The question is which biaxial strain in the (111) plane gives BaSnO3 (cubic perovskite) a mean nearest-neighbour distance of 2.2371 Å, to within 0.0020 Å. I answered it with r2SCAN calculations in GPAW 26.7.0. Runs are only available at -1.5, 0, +1.5 and +3 %.

I started at -1.5 % and got 2.2169 Å. Stretching a crystal usually moves its atoms apart. With the current value too low, that points to +1.5 %, and the run there gives 2.2487 Å.

The last two runs, joined by a straight line, put the target near +0.4 %. The closest available, 0 %, gives 2.2372 Å. This is within the tolerance, and the search is done.